Here we search for the biaxial strain in the (100) plane that gives TiO2 (P4_2/mnm) a mean nearest-neighbour distance of 1.932 Å, to within 0.003 Å. The calculations are done with PBE, using the unnamed plane-wave code. We cannot choose any setting we like here. The only ones we can run are -3, -1.5, 0, +1.5 and +3 %.

The search starts at −1.5 %, where the result is 1.945 Å.
At this point the result is too high. Here a basic fact helps us: stretching a crystal usually moves its atoms apart. Following it, we choose −3 % for the next run and obtain 1.933 Å.
Because this is within the tolerance, the search is finished after two runs.